**Choosing the biaxial strain in the (110) plane for a target volume per atom in ZrNbN2 (P4/mmm)**

For ZrNbN2 (P4/mmm), we search for the biaxial strain in the (110) plane that gives a volume per atom of 11.17 Å³, with a tolerance of 0.03 Å³. The calculations use PBE in GPAW 26.7.0. The settings we are able to run are -3.6, -2.4, -1.2 and 0 %, and no others.

We start at 0 % and get 11.36 Å³.

It helps to remember that stretching a crystal usually gives it more volume. Our value is too high, so -2.4 % is the next setting on the right side, and it gives 10.94 Å³.

Fitting a straight line to the last two points gives about -1.1 %. The closest setting we can use is -1.2 %, with a result of 11.16 Å³.

The result lies within the tolerance, which completes the search.